Setting thickness of a film with (010) faces so that ZnCd3Se3S (Cm) has the wanted minimum direct gap

Question: at which thickness of a film with (010) faces does the minimum direct gap of ZnCd3Se3S (Cm) reach 1.940 eV, within 0.050 eV? Answered with WC calculations in SIESTA 5.4.2. Before the calculations, each structure was relaxed using PBEsol. Calculations can be done at 4.2, 6.2, 8.3 and 10.4 Å only.

At 4.2 Å the calculation gives 2.633 eV.

The first run used a setting at one end of the available range, and its value came out too high. Only settings on one side remain, so the next run uses 8.3 Å. It gives 1.917 eV. That is near enough to 1.940 eV, so the search ends after two runs.